My aim was to find the biaxial strain in the (0001) plane for which the volume per atom of CsMnI3 (P6_3/mmc) comes to 43.499 Å³ with an accuracy of 0.100 Å³. I did this with r2SCAN in VASP. The settings available to me were 0, +1, +2 and +3 %, and no others.

At 0 %, where I began, the value came out as 41.299 Å³.

Because stretching a crystal usually gives it more volume, and my value was too low, I tried +1 % next and obtained 42.007 Å³.

From a linear estimate based on the last two runs, the target should be at about +3.1 %. I ran the closest available setting, +3 %, and got 43.484 Å³.

Since this lies within the tolerance, I took it as the final result and stopped.